Finding the share of Co replaced by Ir that gives CoSn (P6/mmm) the right density of states near the Fermi level

This search looks for the share of Co replaced by Ir that brings the density of states near the Fermi level of CoSn (P6/mmm) to 0.612 states/eV per atom, to within 0.020 states/eV per atom, using LAK in VASP 6.6.1. Because runs can only be performed at 0, 33.3, 66.7 and 100 %, the question comes down to choosing among these settings.

To begin with, a run at 66.7 % gives 0.456 states/eV per atom. The result lies below the target. To find out which way to go, a second run is made at 100 %, and it gives 0.301 states/eV per atom. On a linear estimate, the target lies at about 33 %. The nearest setting that can be used is 33.3 %, and it gives 0.598 states/eV per atom. This is within the tolerance of the target value, so no further runs are needed.